Search over pressure for Al12NiAgRh2 (I4/mmm). Target change in volume per atom: -4.6 % within 0.2 %. Each run is a PBEsol calculation in the unnamed plane-wave code. The available settings are 2, 4, 6 and 8 GPa. No others can be run.

The first run is at 8 GPa. It gives -6.0 %.

Run one was at an extreme setting. The value was below the target. Only one direction is left to search. 6 GPa was tried next. Result: -4.7 %. This lies within the tolerance. The search ends.